## Screening of crystals of three elements for a target band gap

Calculations with PBE+D3(BJ) in GPAW 26.7.0 are performed on one candidate at a time to find which of 15 crystals of three elements has a band gap of 1.36 eV, within 0.10 eV. The geometries used here had been obtained beforehand by relaxation with PBEsol. Each candidate's mean atomic mass, already known, is given in the table below.

```
candidate         mean atomic mass (u)
Al2SbP (P3m1)                       52
CdCO3 (R-3c)                        34
InAlN2 (P-6m2)                      42
SiCO4 (C222_1)                      17
AlGa2N3 (Imm2)                      35
Ag6SiSb (Pmm2)                     100
Ga3AsP2 (P3m1)                      58
NaAg4Bi2 (R-3m)                    125
ZnCd7S8 (P3m1)                      69
In2SbAs (Cm)                       107
Li6SeC (P-6m2)                      17
Al5In3O12 (P1)                      34
GaBSb2 (R3m)                        81
KMgSb (P6_3mc)                      62
Na5LiSe6 (P-62m)                    50
```

Among crystals of three elements, a higher mean atomic mass has been found in earlier results to go mostly with a smaller band gap, and the selection was guided accordingly. A value of 0.00 eV is found for the first candidate, Ag6SiSb. This result is too low, so a crystal with a lower mean atomic mass is taken next: GaBSb2, with a mean atomic mass of 81 u. It gives 0.00 eV. The result lies below the target. Accordingly, Ga3AsP2, whose mean atomic mass of 58 u is lower, is calculated next and gives 1.31 eV. At 1.31 eV, Ga3AsP2 lies within the tolerance, and three runs were required to find it.